Among 8 crystals of space group I4/mmm that contain molybdenum, a crystal with an elastic constant C11 of 313.41 GPa, within 8.00 GPa, was sought. Candidates were calculated one after another using r2SCAN in the unnamed plane-wave code. The following values of formation energy, one per candidate, came from earlier calculations.

```
candidate	formation energy (eV/atom)
Al3Mo	-0.292
TaMo2	-0.179
NbMo2	-0.116
MoSi2	-0.472
Ti2MoN3	-1.362
TiMo2	-0.154
Pd3Mo	-0.036
Ti2MoCN2	-1.245
```

The choice was guided by earlier results for crystals of space group I4/mmm that contain molybdenum: in most of them, a higher formation energy came with a lower elastic constant C11. Ti2MoN3 was calculated first and gave 514.20 GPa. Being too high, the value called for a crystal with a higher formation energy. MoSi2, at -0.472 eV/atom, was chosen and gave 420.77 GPa. The value was too high. The search moved to a higher formation energy with NbMo2 (-0.116 eV/atom), which gave 434.69 GPa. Against the rule of thumb, the value for NbMo2 lay further from the target, so formation energy was not all that counted. More candidates followed. Since the last result exceeded the target, Pd3Mo was tried next, as its formation energy of -0.036 eV/atom was higher. It gave 311.19 GPa. With a result within the tolerance around the target of 313.41 GPa, this crystal was taken as the match after four runs.